## Finding the thickness of a film with (001) faces that gives BaSe (rock salt) a chosen electron affinity

At what thickness of a film with (001) faces is the electron affinity of BaSe (rock salt) equal to 2.345 eV, within 0.020 eV? TPSS calculations in VASP 6.6.1 give the answer. Atomic positions and cells were first relaxed with PBEsol. Calculations can be done at 6.6, 9.9, 13.1 and 16.4 Å and at no other setting.

A run at 13.1 Å yields 2.291 eV. This falls short of the target. To find the direction, a second run is made at 16.4 Å. The result is 2.338 eV. Close enough to the target. Search finished after two runs.